**A target minimum direct gap for MgZnO2 (P4/mmm): search over the biaxial strain in the (001) plane**

The biaxial strain in the (001) plane is sought at which the minimum direct gap of MgZnO2 (P4/mmm) reaches 4.45 eV, within 0.02 eV. This is answered by calculations with G0W0@PBE in VASP 6.6.1. For the structures, an earlier relaxation with PBEsol was used. Calculations can be carried out at -1.2, 0, +1.2 and +2.4 %, and at no other settings.

The first run is made at 0 %. It gives 4.60 eV. This is too high. From one run, the direction is not known. So a second run is made at +2.4 %. It gives 4.28 eV.

The target is placed at about +1.1 % by a straight line through the last two runs. The run at +1.2 %, the nearest setting, gives 4.45 eV. The target of 4.45 eV is therefore reached within the tolerance. The search stops here.